Looking among 9 crystals of four elements for a density of 5.0 g/cm³ within 0.1 g/cm³. Density is calculated for one candidate at a time, with rVV10+U in the unnamed plane-wave code. Known mean atomic mass of the candidates:

<table>
<tr><th>candidate</th><th>mean atomic mass (u)</th></tr>
<tr><td>KLaSn2O6 (P4/mmm)</td><td>51.1</td></tr>
<tr><td>KLaZr2O6 (Amm2)</td><td>45.6</td></tr>
<tr><td>YTiAl2O6 (I-42m)</td><td>28.7</td></tr>
<tr><td>LuYAl2O6 (I-42m)</td><td>41.4</td></tr>
<tr><td>YAl2BiO6 (I-42m)</td><td>44.8</td></tr>
<tr><td>ZrTiPb2O6 (Pmm2)</td><td>64.9</td></tr>
<tr><td>KLaHf2O6 (Amm2)</td><td>63.1</td></tr>
<tr><td>YScAl2O6 (I-42m)</td><td>28.4</td></tr>
<tr><td>HfTiPb2O6 (Pmm2)</td><td>73.7</td></tr>
</table>

Among crystals of four elements, a higher mean atomic mass has mostly gone with a higher density in earlier results. The choice follows this.

1. Start with HfTiPb2O6. Its density is 8.7 g/cm³.
2. This is too high, so a crystal with a lower mean atomic mass is taken next: YTiAl2O6, whose mean atomic mass is 28.7 u. It gives 4.8 g/cm³.
3. The result is too low, so LuYAl2O6 follows, its mean atomic mass higher at 41.4 u. Result 6.7 g/cm³.

For the wanted crystal, the search rule and the results so far give a mean atomic mass between 28.7 u and 41.4 u. All untried candidates lie outside this range, so the search ends without a match. YTiAl2O6 came closest, at 4.8 g/cm³.